**Search over biaxial strain in the (110) plane for a chosen volume per atom in Cs2YAgF6 (Fm-3m)**

Aim: find the biaxial strain in the (110) plane at which Cs2YAgF6 (Fm-3m) has a volume per atom of 20.54 Å³, within 0.04 Å³. Calculations with PET-MAD-S 1.6 in UPET. Runs can be set up at 0, +1.5, +3 and +4.5 %. Intermediate settings are not possible.

Starting at 0 %, the result is 19.72 Å³. So far the value is too low. The next run uses +1.5 %, chosen because stretching a crystal usually gives it more volume. It gives 19.99 Å³.

A linear estimate gives about +4.6 %. Run at +4.5 %, nearest possible: 20.52 Å³. That meets the target 20.54 Å³ within tolerance. Search stopped after three runs.

Below is a list of each run from first to last.

| strain (%) | volume per atom (Å³) |
|---|---|
| 0 | 19.72 |
| 1.5 | 19.99 |
| 4.5 | 20.52 |